# Target volume per atom for Mn3CoSi4 (R3): scan of pressure

Which pressure gives Mn3CoSi4 (R3) a volume per atom of 11.12 Å³ within 0.02 Å³? Runs with PBE in Quantum ESPRESSO answer this. Calculations can be run at 0, 2, 4 and 8 GPa and at no other settings.

First run at 0 GPa gives 11.32 Å³. Current value: too high. Because pressure lowers the volume per atom, the search moves to 2 GPa and obtains 11.22 Å³. The last two runs, joined by a straight line, put the target near 4.0 GPa. At 4 GPa, the closest setting available: 11.11 Å³. That matches 11.12 Å³ within tolerance, and the search stops here, after three runs.